# Adjusting pressure to reach a chosen volume per atom in AlCdSbS4 (I-4)

The question was at which pressure the volume per atom of AlCdSbS4 (I-4) came to 20.898 Å³, within 0.200 Å³. This was answered by PBEsol calculations in GPAW 26.7.0. We could run the calculations at 0, 1.5, 3, 4.5 and 6 GPa, and at no other settings.

The series began at 4.5 GPa, with a result of 21.564 Å³. The value so far was too high. Since pressure lowers the volume per atom, the next run used 6 GPa, on the side this pointed to, and gave 20.991 Å³. That met the target within the tolerance. The search was closed after two runs.